**The lattice parameter a of La3TaO7 (Cmcm) as a function of the share of La replaced by Y**

We look for the share of La replaced by Y that brings the lattice parameter a of La3TaO7 (Cmcm) to 10.53 Å, with a tolerance of 0.01 Å. The calculations use PBEsol as implemented in VASP 6.6.1. We can run calculations at 0, 16.7, 66.7, 83.3 and 100 %, and at no other settings.

A first calculation at 16.7 % yields 11.07 Å.

The result lies above the target. To learn which way to go, we add a run at 83.3 %, which gives 10.53 Å. With the result inside the tolerance around the target of 10.53 Å, the search is complete.